I look for a minimum direct gap of 0.9 eV, within 0.1 eV, among 8 crystals that contain gallium. The calculations are done with LDA in CP2K, one crystal at a time. These values rest on structures that had already been relaxed, using PBE rather than the present method. I already know the mean atomic mass of all candidates. Here it is:

| candidate | structure | mean atomic mass (u) |
|---|---|---|
| Al3GaO6 | R3 | 24.7 |
| Zn3GaInO6 | R3m | 43.3 |
| Al5GaN6 | R32 | 24.1 |
| Sc3Ga2N5 | I4/mmm | 34.4 |
| ScGaN2 | Pmmn | 35.7 |
| Sc3GaN4 | I4/mmm | 32.6 |
| Mg2AlGaIn2O8 | Pm | 35.9 |
| Al2GaN3 | Pm | 27.6 |

For crystals that contain gallium, I know from earlier results that the minimum direct gap mostly falls as the mean atomic mass rises. Where I need a smaller minimum direct gap, I pick a candidate whose mean atomic mass is higher.

1. To begin, I calculate ScGaN2 and obtain a minimum direct gap of 1.4 eV.
2. The result is too high. The next candidate should have a higher mean atomic mass, so I take Mg2AlGaIn2O8, with 35.9 u, and obtain 2.1 eV.
3. This goes against the rule of thumb: Mg2AlGaIn2O8 takes me further from the target. So the mean atomic mass is not the whole story, and I keep going. Since the value lies above the target, I choose a crystal with a higher mean atomic mass. This is Zn3GaInO6 (43.3 u), which gives 0.8 eV.

The result lies within the tolerance of the target, which makes this the crystal I wanted.